The candidates are 11 point defects in crystals that contain germanium. The goal is a maximum gap near the Fermi level of 0.34 eV, within 0.07 eV. Each candidate is calculated separately with PBEsol in GPAW. Earlier calculations give the distance to the site's neighbours for every candidate. They are listed below.

| candidate | crystal structure | defect | mean distance to neighbours (Å) |
|---|---|---|---|
| Ge2N2O | Cmc2_1 | F-doped, cell of 30 atoms | 1.957 |
| SiGe2 | C2/m | Sb-doped, +0.5% biaxial strain in the (001) plane, cell of 36 atoms | 2.625 |
| Ge2SeS | – | 6.25% Al, sheet | 2.299 |
| GeO2 | rutile | F-doped, cell of 24 atoms | 2.078 |
| GeAs | – | 8.33% Al, sheet | 2.508 |
| Ge3N4 | P6_3/m | 16.7% Al | 1.855 |
| BeGeP2 | I-42d | Al-doped, cell of 32 atoms | 2.334 |
| SiGeSn2O8 | Immm | 12.5% Bi | 2.153 |
| Si3Ge3N8 | C2 | In-doped, cell of 28 atoms | 2.087 |
| SiGeO4 | Cmmm | 6.25% N, +1% biaxial strain in the (001) plane | 1.873 |
| GeAsSe | – | Al-doped, sheet, cell of 24 atoms | 2.447 |

Earlier results for point defects in crystals that contain germanium show that those with a larger distance to the site's neighbours mostly have a smaller maximum gap near the Fermi level. This guides the choice of candidates.

Candidate one is F-doped Ge2N2O. It yields 2.27 eV.

The value is too high. Sb-doped SiGe2 is calculated next, because its distance to the site's neighbours of 2.625 Å is larger. The result is 0.40 eV.

Sb-doped SiGe2 gives 0.40 eV. This meets the target of 0.34 eV. The search took two runs.